Looking for a work function of 4.544 eV within 0.010 eV among 9 films with (10-10) faces that contain germanium, calculating one candidate at a time with PBE in VASP 6.6.1.

Each candidate's mean nearest-neighbour distance is known from previous calculations and listed below.

| candidate | crystal structure | film | mean nearest-neighbour distance (Å) |
|---|---|---|---|
| Ni2Ge3(10-10) | P-3m1 | 3.5 Å | 2.34 |
| FeGe(10-10) | P6/mmm | 10.0 Å | 2.43 |
| Cr3Ge3Te4S2(10-10) | – | 11 Å, S at the surface | 2.61 |
| Mg5Ge(10-10) | R32 | 7.8 Å | 2.83 |
| CrGeTe2(10-10) | – | 11 Å, Te at the surface | 2.83 |
| ZnGeN2(10-10) | R-3m | 4.3 Å | 1.90 |
| GePb2C(10-10) | P6_3mc | 10.7 Å | 2.43 |
| Y2Au2GeSn(10-10) | – | 8 Å, Ge at the surface | 2.79 |
| Cr3GeSb2(10-10) | – | 10 Å, Ge at the surface | 2.62 |

Among films with (10-10) faces that contain germanium, a larger mean nearest-neighbour distance mostly goes with a smaller work function in earlier results. We use that to guide the choice.

1. Y2Au2GeSn(10-10) goes first and gives 4.402 eV.
2. Below target. Next is Cr3GeSb2(10-10), with a smaller mean nearest-neighbour distance (2.62 Å). Result: 4.510 eV.
3. Going by a linear estimate, the target sits at a mean nearest-neighbour distance of about 2.57 Å. We ran Cr3Ge3Te4S2(10-10) (2.61 Å), the closest left, and got 4.585 eV.

Stopping the search for now, with the target of 4.544 eV not reached. Based on the rule behind the search and the results in hand, the crystal would need a mean nearest-neighbour distance in the range 2.61 Å to 2.62 Å, and none of the remaining candidates is in that range. The closest value came from Cr3GeSb2(10-10): 4.510 eV.